Goal: pick, from 8 crystals of space group P-1, a crystal with a minimum direct gap of 2.6 eV within 0.1 eV. The minimum direct gap comes from LDA runs in Quantum ESPRESSO 7.5, one candidate at a time. A prior r2SCAN+D3(BJ) relaxation fixes the structures used here.

The following table gives the mean atomic mass of every candidate.

| candidate | mean atomic mass (u) |
|---|---|
| HgH4C3NCl2 | 29.6 |
| PH2SeC8F3 | 17.7 |
| H2C7S6 | 18.6 |
| PH2C8OF3 | 13.5 |
| HgH4C3I2N | 46.2 |
| PH2C8SF3 | 14.5 |
| PTeH2C8F3 | 20.9 |
| Cd3Br4Cl2 | 80.9 |

Earlier results for crystals of space group P-1 show that a higher mean atomic mass mostly goes with a larger minimum direct gap. This guides the choice of the next candidate.

1. The first calculation, for PH2C8OF3, returns a minimum direct gap of 1.5 eV.
2. The value undershoots, so we select HgH4C3NCl2, whose mean atomic mass of 29.6 u is higher. This gives 2.6 eV.

That result matches the target within the tolerance, and this crystal is the one the search looks for.